Among 13 crystals that contain ruthenium, the task is to find one with a density of 12.619 g/cm³, within 0.200 g/cm³. The density is calculated with PBEsol in the unnamed code, one candidate at a time. Below is a table of the candidates and their known mean atomic mass.

```
candidate	structure	mean atomic mass (u)
PtRu9	P-6m2	110
Ti3Ru2W	P4/mmm	88
RuOsP4	P2_1/c	69
SrRuO3	Imma	47
RuOsB4	Pmm2	56
CoPdIrRuSi8	Pmm2	57
CoNiRuGe6	C2/m	73
Al4Co2AgRu	I4/mmm	54
Ni6PtRu	Pmm2	81
TiRu2MoN4	P3m1	50
Ni3RuSi2Ge2	Pm	60
RhRu	R-3m	102
ZrRuPb2O6	Amm2	70
```

Since earlier results for crystals that contain ruthenium mostly pair a higher mean atomic mass with a higher density, the mean atomic mass of each candidate serves as a guide to its density.

1. The first candidate is PtRu9, and its density comes out at 13.586 g/cm³.
2. This is too high, so the next candidate has a lower mean atomic mass: RhRu, whose mean atomic mass is 102 u. It gives 12.624 g/cm³.

This is the crystal the search was looking for.